At which share of Cr replaced by Ru does the volume per atom of TaCrN (P4/nmm) reach 11.581 Å³, within 0.050 Å³? We answer this with PBEsol calculations in the unnamed code. The available runs cover 0, 25, 50, 75 and 100 % and no other settings.

The first run, at 100 %, gives 11.774 Å³.

Run one was made at the edge of the available settings. Its value was too high, which leaves settings on one side only. Setting 75 % comes next and gives 11.548 Å³.

This is within the tolerance, so the search stops here.

An interpolation between the runs puts the exact value of 11.581 Å³ at about 78.7 %.